# Adjusting the biaxial strain in the (001) plane to give NbCoAgRh (Pmmm) a chosen volume per atom

The aim is a volume per atom of 14.404 Å³ for NbCoAgRh (Pmmm), within 0.030 Å³, by changing the biaxial strain in the (001) plane. Each setting was calculated with PBEsol, using VASP. One thing to be aware of is that the setting cannot be varied freely. Runs are possible at 0, +1, +2 and +3 % and at no other values.

A first run at +2 % gives 14.351 Å³. The current result is too low, and stretching a crystal usually gives it more volume. Putting those two together, the next setting to try was +3 %. It gave 14.480 Å³. Neither +2 % nor +3 % gives a value within the tolerance, although the target of 14.404 Å³ lies between their results and they are adjacent settings. The closest is +2 %, with 14.351 Å³. A linear estimate places the target at about +2.4 %.